The question is which strain along [11-20] under uniaxial stress brings the transverse strain of SnS2 (P6_3mc) to -0.279 %, within 0.050 %. Calculations with rev-vdW-DF2 in VASP 6.6.1 answer it. The available settings are -2, -1, +1 and +2 %. No others can be run.

First setting: -2 %. Result: 0.543 %.

The value so far is too high. It is known that a crystal that is stretched in one direction usually shrinks across it. This points to -1 %. The run there gave 0.285 %.

The linear estimate from the last two runs is about +1.2 %. The closest setting on offer is +1 %. The result is -0.269 %.

This meets the target of -0.279 % within the tolerance. The search stops after three runs.